# Finding the biaxial strain in the (001) plane that gives AlInCu2O4 (C2/m) a chosen in-plane stress

At what biaxial strain in the (001) plane does the in-plane stress of AlInCu2O4 (C2/m) reach 1.57 GPa, within 0.30 GPa? Calculations with PBEsol in the unnamed code answer this. The available settings are -1, -0.5, +0.5 and +1 %. No others can be computed.

At +1 %, the result is 2.93 GPa. Current value: too high. Because more stretching needs more tensile stress, we move to -0.5 %. Result: -1.50 GPa. The linear estimate from the last two runs is about +0.54 %. We take +0.5 %, the nearest available, and obtain 1.48 GPa. This meets the target, 1.57 GPa, within the tolerance. The search took three runs.